The goal is a crystal with a Grüneisen parameter of 1.50, within 0.04, from among 10 crystals that contain tellurium. Each candidate is computed separately using PBEsol in VASP.

For each candidate, the shear modulus is already available from previous calculations.

| candidate | shear modulus (GPa) |
|---|---|
| BaSr3Te4 (Pm-3m) | 20.46 |
| MgZnBeTe3 (P3m1) | 20.18 |
| FeTe2 (Pnnm) | 81.74 |
| InTlTe2 (I4/mcm) | 15.67 |
| Sr3CaTe4 (Pm-3m) | 22.43 |
| Tl2Bi2Te3Se (Cm) | 20.77 |
| SnTe (R3m) | 30.73 |
| Cd2TeS (P3m1) | 13.96 |
| ZnCd3Te4 (P-43m) | 16.19 |
| K3LaY2Te6 (C2/m) | 17.11 |

Previous results for crystals that contain tellurium relate the two properties. Those with a higher shear modulus mostly have a larger Grüneisen parameter, and this directs the choice. Starting with FeTe2, the result is 1.59. Since the value is too high, the search moves to a lower shear modulus. SnTe, with 30.73 GPa, gives 1.99. SnTe does not follow the expected trend, since its result lies further from the target. The shear modulus is not the only influence. The search is continued. A value above the target calls for a lower shear modulus. The choice is Cd2TeS, whose shear modulus is 13.96 GPa, and its result is 0.48. Joining the last two results by a straight line gives a shear modulus of about 25.29 GPa for the target. Sr3CaTe4, whose shear modulus is 22.43 GPa, is the nearest remaining choice and gives 1.50. The search is complete. This crystal is the one that was looked for.